**The share of Ti replaced by Hf that gives Ti2SiGe (Pmmm) a chosen density of states near the Fermi level**

Here, PBEsol calculations in FLEUR locate the share of Ti replaced by Hf that gives Ti2SiGe (Pmmm) a density of states near the Fermi level of 0.569 states/eV per atom to within 0.009 states/eV per atom. The calculations use crystal structures relaxed beforehand with another method, PBE. Only the settings 0, 25, 50, 75 and 100 % are available for this search.

The initial setting is 75 %, and the result is 0.546 states/eV per atom. The value is too low, and a single run gives no direction, so the next run uses 50 %. It yields 0.590 states/eV per atom. Between the neighbouring settings 50 % and 75 % the result passes 0.569 states/eV per atom, yet neither setting reaches the tolerance. The search reports 50 % as the closest, with 0.590 states/eV per atom, and estimates from a straight line that the target lies at about 62 %.